For SiC (zinc blende), we look for the biaxial strain in the (111) plane that brings the density to 3.233 g/cm³, within 0.004 g/cm³. The runs are done with PBE in Quantum ESPRESSO. Runs can only be done at -1.5, -1, -0.5 and 0 %. Nothing in between is available.

The first run, at 0 %, gives 3.174 g/cm³.

The value so far is too low. Since stretching a crystal usually lowers its density, the next run moves to -0.5 %, which gives 3.203 g/cm³.

Joining the last two results by a straight line gives about -1.02 % for the target. At -1 %, the nearest setting, the result is 3.232 g/cm³.

The target of 3.233 g/cm³ is met within the tolerance, and the search finishes after three runs.

Below, the runs discussed above are listed in the sequence in which they were performed.

```
strain (%)  density (g/cm³)
0                     3.174
-0.5                  3.203
-1                    3.232
```